**How the share of Ge replaced by Si is chosen to give NiPd2PtGe4 (Pm) a wanted shear modulus**

In this example, the share of Ge replaced by Si is sought at which the shear modulus of NiPd2PtGe4 (Pm) reaches 58 GPa, within 1 GPa. The question is answered by calculations with PET-OMat-S in UPET. It should be kept in mind that runs are possible at 0, 25, 50, 75 and 100 % and at no other settings.

To begin with, a calculation is made at 0 %. It gives 45 GPa. A value that is too low was found at the first setting, which lies at the edge of the available range. All remaining candidates are on one side of it. 25 % is therefore chosen, and the result is 47 GPa. The target has not yet been reached, although the last step went the right way. A run further on, at 50 %, gives 52 GPa.

The next setting is found with a straight line through the last two runs, which meets the target at about 80 %. At 75 %, the nearest setting available, a value of 55 GPa is obtained. By a linear estimate through the last two points, about 100 % would be needed. The run is therefore made at 100 %, the nearest available setting, and gives 58 GPa. The required accuracy has been reached, and the search is finished with five runs.